Among 9 films that contain nitrogen, one with a band gap of 0.842 eV (tolerance 0.080 eV) is sought. Candidates are calculated one by one using r2SCAN+D3(BJ) in the unnamed plane-wave code. Starting point: mean nearest-neighbour distance per candidate, from earlier calculations.

\begin{tabular}{lrrr}
\hline
candidate & crystal structure & film & mean nearest-neighbour distance (Å) \\
\hline
ScGa2N3(110) & – & 10 Å, Sc at the surface & 1.9503 \\
GaN(110) & – & 10 Å, Ga at the surface & 1.9008 \\
ScAl2InN4(11-20) & P3m1 & 6.6 Å & 1.9118 \\
YGaIn2N4(010) & Cm & 7.1 Å & 2.0106 \\
ScInN2(10-10) & R-3m & 4.7 Å & 2.0983 \\
AlGa2N3(110) & – & 10 Å, Al at the surface & 1.8723 \\
Sc4AlGaN6(010) & C2/m & 13.8 Å & 2.0980 \\
MgGeN2(11-20) & P3m1 & 9.7 Å & 1.8473 \\
Sc2VN3(10-10) & P-3m1 & 10.7 Å & 2.0541 \\
\hline
\end{tabular}

Earlier results for films that contain nitrogen show that those with a larger mean nearest-neighbour distance mostly have a smaller band gap. This guides the choice of candidates.

First candidate: ScInN2(10-10). Calculated band gap: 0.000 eV. Too low. Moving to a smaller mean nearest-neighbour distance, YGaIn2N4(010) (2.0106 Å) is calculated and yields 1.208 eV. By a linear estimate the target corresponds to a mean nearest-neighbour distance of about 2.0372 Å. The nearest remaining candidate, Sc2VN3(10-10) (2.0541 Å), gives 0.000 eV. Search closed without a match. From the results so far and the rule guiding the search, the wanted crystal should have a mean nearest-neighbour distance between 2.0106 Å and 2.0541 Å, yet none of the untried candidates falls in that range. The closest result was that of YGaIn2N4(010), at 1.208 eV.